At which strain along [001] under uniaxial stress does the volume per atom of Sn (I4_1/amd) reach 27.48 Å³, within 0.01 Å³? This is determined by calculations with r2SCAN in the unnamed code. No settings other than -1, -0.5, 0, +0.5 and +1 % were considered in the calculations.

First, a run at 0 % is performed, giving 27.57 Å³.

The next run used -1 %, which gave 27.46 Å³. This setting was chosen on the side indicated by physics, since stretching a crystal usually gives it more volume and the preceding value was too high.

The target lies between the results at -1 % and 0 %, so -0.5 %, which lies between them, is taken next. It gives 27.51 Å³.

Between the neighbouring settings -1 % and -0.5 % the result passes through the target 27.48 Å³, but neither setting gives a value within the tolerance. A straight line through the two results meets the target at about -0.80 %. The closer setting is -1 %, with 27.46 Å³.